## Finding the biaxial strain in the (010) plane that gives GaInSbAs (Pmm2) a chosen in-plane stress

Which biaxial strain in the (010) plane gives GaInSbAs (Pmm2) an in-plane stress of 1.52 GPa, to within 0.20 GPa? r2SCAN runs in VASP 6.6.1 settle this. Runs are possible only at the following settings: -1.5, -0.75, +0.75 and +1.5 %.

First run: −0.75 %, giving −0.86 GPa. So far the value is too low, and more stretching needs more tensile stress. Hence the next run uses +1.5 %. Result: 1.63 GPa. That is within the tolerance. The search stops here, after two runs. For exactly 1.52 GPa, interpolation between runs gives about +1.401 %.